Question: at what biaxial strain in the (100) plane is the strain normal to the plane of Sr2PtTeO6 (I4/m) equal to −1.256 %, within 0.200 %? Method: PBE calculations with VASP. Keep in mind that runs can be done at -1.5, -0.75, +0.75 and +1.5 % and nowhere in between.

Start with +1.5 %: the result is −1.612 %. So far the result is too low. We know that a crystal that is stretched in a plane usually gets thinner across it, so we move to −0.75 % and get 0.830 %. The target lies between the results at −0.75 % and +1.5 %, so we try +0.75 %, which lies between them. It gives −0.812 %. No setting hits the target. The neighbours +0.75 % and +1.5 % give results on either side of −1.256 %, but neither is within the tolerance. The closer one is +1.5 %, with −1.612 %. A straight line between the two reaches −1.256 % at about +1.17 %.